### Selecting one of the crystals of three elements by effective electron mass

The aim was to find, among 15 crystals of three elements, one whose effective electron mass is 2.40 mₑ to within 0.10 mₑ. I used WC in GPAW 26.7.0 and calculated one candidate at a time. For the structures I relied on a prior relaxation with PBEsol. For each candidate, the minimum direct gap is already known from earlier calculations. I collect these values in the following table.

\begin{tabular}{lrr}
\hline
candidate & structure & minimum direct gap (eV) \\
\hline
LuAl3O6 & R3 & 5.1 \\
Mg5Te4Se & I-4 & 2.3 \\
LiNO3 & R-3c & 3.4 \\
Zn6TeS5 & P31m & 1.7 \\
Sr4As2O & I4/mmm & 1.2 \\
Ga3AlN4 & P3m1 & 2.4 \\
AlGa3P4 & P-43m & 1.6 \\
SiGeO4 & P6\_3 & 4.5 \\
Mg2HgS3 & P3m1 & 1.0 \\
K2PdC2 & P-3m1 & 1.4 \\
GaIn2P3 & I-4m2 & 0.8 \\
MgBe2N2 & P-3m1 & 5.1 \\
Li3NbO4 & I-42m & 5.3 \\
AlGaO3 & R3m & 2.9 \\
BiFeO3 & R3c & 0.8 \\
\hline
\end{tabular}

Among crystals of three elements, earlier results show that those with a larger minimum direct gap mostly have a larger effective electron mass. I used this to guide the choice. A first run for Sr4As2O gives 0.25 mₑ. That is too low, so I turned next to a crystal with a larger minimum direct gap: SiGeO4, whose minimum direct gap is 4.5 eV. It gives 0.56 mₑ. Since the result is too low, the next candidate has a larger minimum direct gap. I chose Li3NbO4 (5.3 eV), which gives 2.43 mₑ. This is the crystal sought, with a value that matches 2.40 mₑ within the tolerance.